At which biaxial strain in the (0001) plane does the density of Zn3In2S6 (P3m1) come to 4.252 g/cm³, within 0.007 g/cm³? I settle this with PBE+D3 calculations in SIESTA 5.4.2. My calculations are restricted to the settings 0, +1.2, +2.4 and +3.6 %, so I cannot evaluate any value in between.

My first calculation is at +3.6 %, with a result of 4.212 g/cm³.

The last run left the value too low. Given that stretching a crystal usually lowers its density, the next setting should be +2.4 %. With it I get 4.252 g/cm³. That meets the target of 4.252 g/cm³ within the tolerance, and the search ends after two runs.